To find a crystal among 14 crystals of two elements with a maximum atomic spin moment of 1.740 μB (within 0.090 μB), I calculated candidates one at a time using LDA in VASP 6.6.1. For the structures themselves, a prior relaxation with PBE was used.

For each candidate, the density of states near the Fermi level is available from earlier calculations:

| candidate | structure | DOS within 0.2 eV of the Fermi level (states/eV per atom) |
|---|---|---|
| TaMn | Cmmm | 1.122 |
| FeMo | P4/mmm | 0.940 |
| Ni3Pt | R-3m | 1.767 |
| CrSb2 | I4/mcm | 0.659 |
| FeNi3 | Pmmn | 0.938 |
| Fe5Ni3 | Im-3m | 1.584 |
| MnAu2 | I4/mmm | 0.359 |
| CoMo | P4/mmm | 0.983 |
| Ni5Pd3 | I4/mmm | 1.787 |
| NiMo | P4/mmm | 1.075 |
| CoCu | C2/m | 0.942 |
| Ni3Ru | R-3m | 1.782 |
| CoCu3 | P-6m2 | 0.741 |
| FeGe | P2_13 | 0.955 |

Going by earlier results for crystals of two elements, those with a higher density of states near the Fermi level mostly have a smaller maximum atomic spin moment. This guides which one to try.

Starting with CrSb2, the result is 2.011 μB.

With the last result too high, FeNi3 follows (density of states near the Fermi level 0.938 states/eV per atom, which is higher), and it gives 2.674 μB.

That moved away from the target for FeNi3, so the rule based on density of states near the Fermi level clearly has limits. To bring the value down, TaMn is next, as its density of states near the Fermi level is higher (1.122 states/eV per atom). The result is 0.450 μB.

Drawing a straight line through the last two points, the target sits near a density of states near the Fermi level of 1.015 states/eV per atom. The closest remaining candidate is CoMo at 0.983 states/eV per atom, which gives 1.731 μB.

Done: CoMo gives 1.731 μB, close enough to 1.740 μB, after four runs.